### Finding the pressure that gives TlReS4 (I4_1/amd) a desired effective hole mass

This section seeks the pressure at which TlReS4 (I4_1/amd) attains an effective hole mass of 0.60 mₑ, to within 0.01 mₑ, using PBE as implemented in GPAW. Calculations are available only at 0, 1, 2 and 3 GPa, so the answer can be given only in terms of these settings.

Starting at 0 GPa, the first run returns 0.80 mₑ. The opening run used a setting at the limit of the range, and its value turned out to be too high. This left only one side of the range open, so the search moved on to 1 GPa, where the value was 0.68 mₑ.

Drawing a straight line through the two most recent runs places the target at roughly 1.7 GPa, so the next run is made at the nearest available setting, 2 GPa, and gives 0.60 mₑ. No further calculation is required, as this result already lies within the tolerance.

The table below summarises these runs, each listed in its place in the sequence of the work.

<table>
<tr><th>pressure (GPa)</th><th>hole mass (mₑ)</th></tr>
<tr><td>0</td><td>0.80</td></tr>
<tr><td>1</td><td>0.68</td></tr>
<tr><td>2</td><td>0.60</td></tr>
</table>